Using HSE06 in the unnamed plane-wave code, we calculate the elastic constant C11 of 10 crystals of space group P6_3/mmc one by one until a value of 224 GPa, within 10 GPa, is found.

We begin from the mean nearest-neighbour distance of the candidates, taken from earlier calculations and given in the table that follows.

| candidate | mean nearest-neighbour distance (Å) |
|---|---|
| Ta2Al3Rh | 2.6091 |
| Nb2Al3Pt | 2.6144 |
| LaZnSi | 2.7182 |
| SrIrAs | 2.7120 |
| Ta2Al3Ni | 2.5744 |
| Al3Co | 2.4049 |
| LuTaN2 | 2.2458 |
| Ti2In | 2.7632 |
| Nb2Al3Ni | 2.5604 |
| YTaN2 | 2.2611 |

For crystals of space group P6_3/mmc, earlier results indicate that the elastic constant C11 is mostly lower where the mean nearest-neighbour distance is larger. The choice of candidates follows this trend.

Our first calculation is for Ta2Al3Rh, and the result is 327 GPa. Too high. Following the rule of thumb, we move to a larger mean nearest-neighbour distance and calculate Ti2In (2.7632 Å), which gives 218 GPa. This is close enough to the target of 224 GPa, so this is the crystal we set out to find.